Screening the formation energy of crystals of space group I-4m2

The question is which of 11 crystals of space group I-4m2 has a formation energy of -1.9260 eV/atom, within 0.0900 eV/atom. The formation energy is calculated with LDA in Quantum ESPRESSO 7.5, one candidate at a time.

The following table collects the mean nearest-neighbour distance of each candidate from earlier calculations.

| candidate | mean nearest-neighbour distance (Å) |
|---|---|
| Mg2ZnTe3 | 2.686 |
| YSc2AlN4 | 2.159 |
| NbNiRuSi2 | 2.386 |
| CaMoTe2Cl | 2.617 |
| HfGeO4 | 1.912 |
| MoGeO4 | 1.916 |
| NbGeO4 | 1.964 |
| YScAl2N4 | 2.022 |
| Al2BAsN2 | 1.891 |
| Hf2SiSnO8 | 1.826 |
| Cd4PbSeS4 | 2.537 |

Among crystals of space group I-4m2, a larger mean nearest-neighbour distance mostly goes with a higher formation energy, according to earlier results. The search uses this trend to pick the next candidate. The search opens with NbNiRuSi2, at -0.5376 eV/atom. A value that is too high calls for a smaller mean nearest-neighbour distance, so MoGeO4, whose mean nearest-neighbour distance is 1.916 Å, is calculated next, giving -1.9477 eV/atom. This is the crystal that matches -1.9260 eV/atom, found after two runs.